Which of 11 crystals that contain oxygen has a band gap of 6.0 eV, within 0.2 eV? Candidates are calculated one by one, using PBE0@PBE in GPAW. Before these calculations, all structures had been relaxed using PBE+D3(BJ). The mean atomic mass of each candidate is already known and is listed below.

| candidate | structure | mean atomic mass (u) |
|---|---|---|
| Mg3ZnO4 | P4mm | 25 |
| ZrPbBr2O2 | P4mm | 82 |
| LiHO | P4/nmm | 8 |
| ZnPb3O4 | P4mm | 94 |
| LiHO | P2_1/m | 8 |
| NaHO | P2_1/m | 13 |
| Na2SnH6O6 | R-3 | 18 |
| MgGeO3 | P4mm | 29 |
| LiAsO3 | R3m | 26 |
| MgSn3O4 | Amm2 | 56 |
| ZnCdSn2O4 | P4mm | 60 |

For crystals that contain oxygen, previous results indicate that the band gap is mostly smaller where the mean atomic mass is higher. The choice of the next candidate follows this trend. We began with LiAsO3, which gives 3.1 eV. This is below the target, so a crystal with a lower mean atomic mass was chosen next: LiHO (P4/nmm), whose mean atomic mass is 8 u. It gives 6.9 eV. From the last two results, a linear estimate puts the target at a mean atomic mass of roughly 12 u. Among those left, NaHO is nearest with 13 u. It yielded 5.9 eV. This is the crystal sought, and the search ends after three runs.